**Search over pressure for a target net spin moment per atom in VGa3 (Pm-3n)**

At what pressure does the net spin moment per atom of VGa3 (Pm-3n) come to 0.110 μB, within 0.003 μB? To answer this, we carried out WC calculations with FLEUR. The crystal structures used here had been relaxed beforehand with PBEsol. Runs could be performed only at 0, 10, 15 and 20 GPa.

The first run, at 0 GPa, gives 0.483 μB.

Because the first run was made at an extreme setting and its value came out too high, the search can move in one direction only. With 15 GPa, the result is 0.111 μB.

The result falls within the tolerance, which completes the search after two runs.